Dependence of the volume per atom of Ga3PN2 (P6_3mc) on pressure

This search addresses the pressure at which Ga3PN2 (P6_3mc) attains a volume per atom of 14.430 Å³ (tolerance 0.040 Å³), using MACE at the MACE-MPA-0 level. Only the settings 0, 1.5, 3 and 6 GPa were accessible to the calculations.

The search is started at 3 GPa, where 13.914 Å³ is obtained.

The current value was too low. Given that pressure lowers the volume per atom, a run at 0 GPa was carried out, and 14.404 Å³ was found.

This result is within the tolerance, so the search was concluded.